**Finding a suitable effective hole mass among crystals that contain tin**

I wanted to find out which of 11 crystals that contain tin had an effective hole mass of 0.814 mₑ, within 0.010 mₑ. The candidates were calculated one at a time with r2SCAN in VASP. The crystal structures used here had been relaxed beforehand with PBE+D3(BJ).

Earlier calculations had given the band gap for each candidate, as shown in the following table.

| candidate | band gap (eV) |
|---|---|
| GeSn3Se8 (P2/m) | 0.335 |
| TiSnS4 (P3m1) | 0.618 |
| TiSn2S6 (C2/m) | 0.388 |
| GeSn2Se6 (P-31m) | 0.403 |
| CdSnO2 (P2_1/m) | 0.635 |
| Sn3Se4S2 (Cm) | 0.842 |
| MgCdSnO3 (P4mm) | 1.044 |
| TiSn3Se5S3 (P3m1) | 0.452 |
| ZrSnS4 (P3m1) | 1.187 |
| MgCd2Sn3O6 (P4mm) | 0.457 |
| GeSnS4 (P2/m) | 1.096 |

Since earlier results for crystals that contain tin mostly paired a larger band gap with a larger effective hole mass, this was used to decide which candidate to try.

The first calculation was for MgCdSnO3, and the result was 0.671 mₑ.

This was too low, so a crystal with a larger band gap was chosen next: ZrSnS4, whose band gap was 1.187 eV. It gave 0.813 mₑ.

This was the crystal that was being looked for, so the search ended.